### Searching crystals that contain nickel for a wanted maximum atomic spin moment

We search 12 crystals that contain nickel for a maximum atomic spin moment of 2.706 μB. The tolerance is 0.090 μB. Candidates are calculated one at a time with optB86b-vdW in VASP.

The following table lists the density of states near the Fermi level of the candidates. All values come from earlier calculations.

```
candidate	structure	DOS within 0.2 eV of the Fermi level (states/eV per atom)
Zr2FeNi3	R-3m	1.128
CoNiPdPt	Pmmm	1.413
FeNi3	Cu3Au type	0.790
Mn2Ni	P4/nmm	1.386
CrFeNiCu	P4mm	1.032
FeCoNi2	Pmm2	1.039
Fe2Ni	Cmme	1.088
FeNiPt2	P4/mmm	0.905
ZnCrFeNi	P4mm	1.381
FeNiPt	P3m1	0.895
MnNi2Si	Heusler	0.696
MnNi4Ge3	Im-3m	0.619
```

Earlier results for crystals that contain nickel show a trend. Those with a higher density of states near the Fermi level mostly have a smaller maximum atomic spin moment. We use this to guide the choice.

Starting with CoNiPdPt, we obtain 1.873 μB.

We are below the target. We pick a crystal with a lower density of states near the Fermi level. That is Fe2Ni, with 1.088 states/eV per atom, and it gives 2.392 μB.

The linear estimate from the last two results is a density of states near the Fermi level of about 0.891 states/eV per atom. Among the remaining candidates, FeNiPt is nearest, with 0.895 states/eV per atom. The result is 2.785 μB.

The target was 2.706 μB. This crystal meets it, so the search stops here.